Target: a transverse strain of 0.489 % for MnGa2O4 (spinel), within 0.100 %. Setting: strain along [110] under uniaxial stress. Method: MACE-MPA-0+D3(BJ) in MACE 0.3.16. For this, the options are -3, -1.5, +1.5 and +3 %, with nothing outside that list.

At -3 %, the first result is 1.016 %.

+1.5 % comes next, because the value is too high and a crystal that is stretched in one direction usually shrinks across it. This run gives -0.517 %.

Drawing a straight line through the last two results puts the target near -1.5 %. We run the nearest available setting, -1.5 %, and get 0.514 %.

That falls within tolerance, which finishes the search in three runs.